### The effective hole mass of crystals that contain aluminium and the choice of a candidate

Here the task is to find, among 10 crystals that contain aluminium, a crystal with an effective hole mass of 0.656 mₑ, within 0.030 mₑ. The effective hole mass is calculated in the unnamed plane-wave code with r2SCAN+D3(BJ), candidate by candidate.

For each candidate the minimum direct gap is already known from earlier work of this kind and appears in the table that follows.

```json
[
  {"candidate": "LaScAl2O6", "structure": "P-3m1", "minimum direct gap (eV)": 4.218},
  {"candidate": "Ga3AlN4", "structure": "Pm", "minimum direct gap (eV)": 2.951},
  {"candidate": "Al4Se3S", "structure": "P3m1", "minimum direct gap (eV)": 2.716},
  {"candidate": "Al8Se5S3", "structure": "P3m1", "minimum direct gap (eV)": 2.711},
  {"candidate": "AlGa2In3P6", "structure": "Cm", "minimum direct gap (eV)": 1.552},
  {"candidate": "Al2GaInN4", "structure": "P-42m", "minimum direct gap (eV)": 2.423},
  {"candidate": "ZnAl3GaCdO8", "structure": "R3m", "minimum direct gap (eV)": 3.593},
  {"candidate": "Ca2TaAlO6", "structure": "P4/mmm", "minimum direct gap (eV)": 2.744},
  {"candidate": "AlGa2In3N6", "structure": "Cm", "minimum direct gap (eV)": 1.095},
  {"candidate": "ScAlO3", "structure": "R3c", "minimum direct gap (eV)": 5.408}
]
```

Previous results for crystals that contain aluminium show minimum direct gap and effective hole mass rising mostly together, those with a larger minimum direct gap having a larger effective hole mass. This guides the selection.

The search starts with Al4Se3S, which gives 0.550 mₑ.

To raise the value, a crystal with a larger minimum direct gap is needed. Ga3AlN4, with 2.951 eV, gives 0.641 mₑ.

This crystal is therefore the one sought, and the search ends.